### Searching crystals that contain calcium for a given bulk modulus

Goal: find, among 10 crystals that contain calcium, a crystal with a bulk modulus of 39.5 GPa, within 2.0 GPa. We run PBEsol in ABINIT on one candidate at a time. Earlier calculations give us the volume per atom for each candidate, listed here:

| candidate | volume per atom (Å³) |
|---|---|
| CaLiH3 (cubic perovskite) | 9.15 |
| CaIn (CsCl type) | 27.34 |
| CaTe (zinc blende) | 42.99 |
| CaH2 (fluorite) | 12.86 |
| CaPbF4 (R-3m) | 15.19 |
| CaIn2Te4 (I-4) | 34.73 |
| SrCaH4 (P4/mmm) | 14.48 |
| CaS (rock salt) | 22.35 |
| CaZn3O4 (P-43m) | 12.86 |
| Sr5CaBi2N2 (I4/mmm) | 26.82 |

So to pick the next candidate, we lean on what earlier results show for crystals that contain calcium: those with a larger volume per atom mostly have a lower bulk modulus.

We start with CaLiH3, and its bulk modulus comes out at 50.7 GPa. Since the result is above the target, we pick CaH2 with its larger volume per atom of 12.86 Å³. That gives 46.4 GPa. A straight line through the last two results puts the target at a volume per atom of about 18.81 Å³. The closest remaining candidate is CaS, at 22.35 Å³, and it gives 61.5 GPa. So CaS took us further from the target, even though volume per atom said otherwise. Volume per atom is only a rough guide, and the search continues. Since the result is above the target, we pick CaIn with its larger volume per atom of 27.34 Å³. That gives 38.4 GPa. That matches the target of 39.5 GPa within the tolerance, so this crystal is the one we wanted.